For Ge3SnTeSe3 (Pm), the minimum direct gap depends on the strain along [010] under uniaxial stress. The search seeks a minimum direct gap of 0.62 eV, within 0.01 eV. The calculations use VASP 6.6.1 with rev-vdW-DF2. Runs can be made at -0.75, 0, +0.75 and +1.5 % only.

The search starts at +0.75 %. This gives 0.59 eV.

The result is too low. A second run at −0.75 % shows the direction. It gives 0.66 eV.

A straight line through the last two runs reaches the target at about +0.11 %. The nearest available setting is 0 %. It gives 0.62 eV.

The result lies within the tolerance. No further runs were needed.